The target was a Young's modulus of 62 GPa, within 8 GPa, among 12 crystals that contain niobium. Each candidate was calculated separately with PET-OMat-S in UPET.

Values of the volume per atom, taken from earlier calculations, were available for all candidates and are listed below.

\begin{tabular}{lr}
\hline
candidate & volume per atom (Å³) \\
\hline
ZrTaNbN3 (P3m1) & 11.3 \\
TiNbAl2Co4 (P4/mmm) & 12.9 \\
NbNi4Sn (F-43m) & 13.3 \\
HfNb2O6 (C222) & 24.5 \\
Nb2InAsS4 (P-3m1) & 20.5 \\
Nb2Cr3Mo (R-3m) & 14.9 \\
NbGaCu4O8 (I-4m2) & 12.1 \\
Nb2V3Mo3 (Pmm2) & 15.5 \\
HfNbSiGe (P2\_1/m) & 17.0 \\
Ta2Nb4CN2 (C2) & 13.9 \\
NbAl2Mo3N6 (P3m1) & 9.7 \\
NbIrRu2O8 (Cmm2) & 11.2 \\
\hline
\end{tabular}

Among crystals that contain niobium, a larger volume per atom had mostly gone with a lower Young's modulus in earlier results, and the candidates were chosen accordingly.

The search started with NbNi4Sn, for which the result was 130 GPa. The result exceeded the target, and Nb2V3Mo3, whose volume per atom was 15.5 Å³, was chosen for its larger volume per atom. It gave 122 GPa. A result that high called for a larger volume per atom. The next candidate, HfNbSiGe, with a volume per atom of 17.0 Å³, gave 186 GPa. Against the rule of thumb, the result for HfNbSiGe lay further from the target than before. The volume per atom thus did not account for everything, and the search proceeded. Since the value was above the target, the search moved to a larger volume per atom with Nb2InAsS4, at 20.5 Å³, which gave 65 GPa. With this result, the crystal that had been sought was found after four runs.